Search among crystals of space group P2/m that contain oxygen for a target maximum zone-centre phonon frequency without LO shift

We have been working through 13 crystals of space group P2/m that contain oxygen to find one with a maximum zone-centre phonon frequency without LO shift of 716.49 cm⁻¹, within 10.00 cm⁻¹, by calculating the maximum zone-centre phonon frequency without LO shift of each candidate in turn with PBEsol in VASP 6.6.1.

For each of the candidates, the bulk modulus is available from previous calculations, as shown below.

```
candidate  bulk modulus (GPa)
Mg4GeSnO8              143.09
ZrHf3O8                224.14
Si3GeO8                277.41
Hf2SiGeO8              240.93
Hf2GeSnO8              216.68
ScInCu2O4              139.49
Mg4GaCuO6              145.78
AlGaCu2O4              174.35
Mg4ZnCdO6              159.43
LaScO3                 125.46
Mg4ZrSnO8              141.12
GaInAg2O4              137.58
ScAlCu2O4              162.17
```

Within crystals of space group P2/m that contain oxygen, earlier results show the bulk modulus and the maximum zone-centre phonon frequency without LO shift rising together for the most part, with a higher bulk modulus mostly meaning a higher maximum zone-centre phonon frequency without LO shift, and this informed the order of the search. The first candidate was Hf2GeSnO8, whose maximum zone-centre phonon frequency without LO shift came out as 783.07 cm⁻¹. That was higher than wanted, so the search continued with AlGaCu2O4, which has a lower bulk modulus at 174.35 GPa. Its result was 728.60 cm⁻¹. From a linear estimate based on the last two results we expected the target near a bulk modulus of 164.94 GPa, so we took ScAlCu2O4, the closest remaining candidate at 162.17 GPa, and obtained 718.93 cm⁻¹. This is the crystal that was sought, so the search ended here after three runs.